Volume per atom of AlIn4As3P2 (Cm) as a function of share of In replaced by Ga

At which share of In replaced by Ga does the volume per atom of AlIn4As3P2 (Cm) reach 22.8 Å³, within 0.2 Å³? Calculations with LDA in CP2K answer this. Values are available at 0, 25, 50, 75 and 100 %. Other settings have no entries.

The first run, at 100 %, gives 21.2 Å³. The first result, from an end setting, was too low. Settings on one side are all that is left. We try 75 % next. The result is 22.2 Å³. By a straight line through the last two points, the target lies at about 60 %. Nearest setting: 50 %. Result: 23.2 Å³. There is no setting within the tolerance. The target, 22.8 Å³, lies between the results for 50 % and 75 %. No other setting falls between these two. Of the two, 50 % is closer, with 23.2 Å³. A linear estimate for the target is about 60 %.